## Selection by mean nearest-neighbour distance within a set of crystals that contain antimony

We look for a crystal among 13 crystals that contain antimony whose mean nearest-neighbour distance is 2.584 Å, to within 0.040 Å. Each candidate is calculated in turn, using LAK in VASP 6.6.1.

The following table gives the mean atomic mass of all candidates. These values were available before the search.

\begin{tabular}{lrr}
\hline
candidate & structure & mean atomic mass (u) \\
\hline
SrTaSbO6 & F-43m & 54 \\
YSb & rock salt & 105 \\
InSb & wurtzite & 118 \\
Cs2AgSbBr6 & Fm-3m & 97 \\
Ca2BiSbO6 & C2/m & 51 \\
CoSbO3 & P4mm & 46 \\
TiCoSb & half-Heusler & 76 \\
Ga5Sb4As & Cm & 91 \\
SbSe & rock salt & 100 \\
RuSb2 & Pnnm & 115 \\
SbO2 & fluorite & 51 \\
KBeSb & P6\_3/mmc & 57 \\
Al2SbAs & R3m & 63 \\
\hline
\end{tabular}

Within crystals that contain antimony, the mean atomic masses and mean nearest-neighbour distances from earlier results mostly rise together. A higher mean atomic mass thus points to a larger mean nearest-neighbour distance. This guides which candidate is tried next.

First, InSb is calculated. The result is 2.900 Å.

The target is lower than this result. A candidate with a lower mean atomic mass is therefore chosen. Cs2AgSbBr6, at 97 u, gives 3.066 Å.

The result for Cs2AgSbBr6 moved away from the target, against the rule of thumb. So mean atomic mass is not all that counts. Since the result is above the target, the next candidate should have a lower mean atomic mass. We choose Al2SbAs (63 u), which gives 2.547 Å.

This crystal meets the requirement. The search ends after three runs.